### Choice of the share of Hf replaced by Zr for a prescribed entropy at 298 K of HfNiSn (half-Heusler)

Calculations with PET-OMAD-S (UPET 0.3.1) are used to find the share of Hf replaced by Zr that brings the entropy at 298 K of HfNiSn (half-Heusler) to 33.32 J/(K·mol of atoms), within 0.10 J/(K·mol of atoms). Calculations are available only at the following settings: 0, 25, 50, 75 and 100 %.

At 50 %, the initial calculation yields 32.74 J/(K·mol of atoms). Since the value is too low and its dependence on the setting is unknown, a second point at 100 % is calculated: 31.61 J/(K·mol of atoms). From a straight line through the last two runs, the target lies at about 24 %. The run at 25 %, the closest available setting, gives 33.33 J/(K·mol of atoms). This lies within the tolerance, and the search ends.